The target was a mean nearest-neighbour distance of 2.530 Å for Si3Ge2Sn5 (R3m), within 0.001 Å, reached by varying the strain along [0001] under uniaxial stress. The calculations used GFN1-xTB in tblite. Runs were possible only at -1.5, 0, +1.5 and +3 %.

A first calculation at +1.5 % returned 2.535 Å. It is known that stretching a crystal usually moves its atoms apart. Because the current value was too high, -1.5 % was chosen next. It gave 2.525 Å. A linear estimate from the last two runs put the target near 0.0 %. The run at 0 %, the closest setting available, gave 2.530 Å. The result fell inside the tolerance, so no further runs were made. The search took three runs.